Which shear strain between [110] and [001] gives KNbO3 (P4mm) a band gap of 1.868 eV, within 0.004 eV? Runs with PBEsol in Quantum ESPRESSO are used to find it. Runs are available only at 0, +1.8, +3.6 and +5.4 %.

The search starts at +5.4 %. The result is 1.899 eV. The starting setting was the most extreme one available. Its value exceeded the target. Settings on the far side do not exist, so the search moved the other way. With +3.6 %, the value is 1.880 eV. The last two runs, joined by a straight line, point to about +2.5 %. The next run is at +1.8 %, the nearest setting. It gives 1.858 eV. The result for +1.8 % lies on one side of 1.868 eV, and the result for +3.6 % lies on the other. No setting lies between +1.8 % and +3.6 %. Neither result is close enough. The nearer result belongs to +1.8 % and is 1.858 eV. A linear estimate for the target setting is about +2.6 %.